Which of 10 sheets that contain tellurium has an ionisation energy of 5.439 eV, within 0.030 eV? The ionisation energy is calculated for one candidate at a time with r2SCAN in GPAW. Before the search begins, the band gap of each candidate is taken from earlier calculations and listed in the table that follows.

| candidate | band gap (eV) |
|---|---|
| BiAsTe2Se | 0.7 |
| Zr2TeSe2S | 0.4 |
| Hf4Te7S | 0.2 |
| As2Te3 | 0.6 |
| PtSnTe4 | 0.2 |
| Pd2Pt2TeSe4S3 | 1.5 |
| Zr3HfTe2Se4S2 | 0.4 |
| CdBi2Te4 | 1.1 |
| BiSbTeSe2 | 1.1 |
| Mo2TeSe2S | 1.4 |

Among sheets that contain tellurium, a larger band gap has mostly gone with a higher ionisation energy in earlier results. This trend guides the choice of candidates.

The first calculation is for Hf4Te7S. Its ionisation energy comes out as 4.929 eV. The last result falls short of the target, so CdBi2Te4 is calculated next, with a larger band gap of 1.1 eV. It gives 5.453 eV. The target of 5.439 eV is met by CdBi2Te4, with a calculated value of 5.453 eV.